Goal: a minimum direct gap of 0.4 eV ± 0.1 eV among 14 crystals that contain molybdenum. Candidates are calculated one by one (PBEsol, the unnamed code). Each candidate's formation energy, taken from earlier calculations, is listed below.

| candidate | structure | formation energy (eV/atom) |
|---|---|---|
| Ta2MoO8 | Cmm2 | -2.5389 |
| Sr2CaMoO6 | I4/m | -2.7583 |
| MoSiSn | P3_212 | -0.0795 |
| W3MoS12 | P4 | -0.3640 |
| TaVMoO8 | Cm | -2.3538 |
| Nb2MoO8 | Cmm2 | -2.4248 |
| Sr2MgMoO6 | I4/m | -2.7345 |
| ZnMoN2 | P6_3/mmc | -0.4082 |
| CsLiMoS4 | F-43m | -0.7810 |
| WMoO6 | P4/nmm | -2.0753 |
| CsAgMoS4 | F-43m | -0.4728 |
| HfMoO5 | C2/m | -2.5847 |
| W3MoSe12 | P4 | -0.0779 |
| CaMoO4 | I4_1/a | -2.5936 |

Among crystals that contain molybdenum, a higher formation energy has mostly gone with a smaller minimum direct gap in earlier results, and the choice follows this. First: TaVMoO8, giving 1.5 eV. The result is too high. CsLiMoS4, with the higher formation energy of -0.7810 eV/atom, follows and gives 1.7 eV. The result for CsLiMoS4 moved away from the target, against the rule of thumb, so formation energy is not all that counts. The search continues. To come down, the search turns to a higher formation energy: W3MoSe12 (formation energy -0.0779 eV/atom) yields 0.4 eV. This matches 0.4 eV within the tolerance, so this crystal is the one looked for.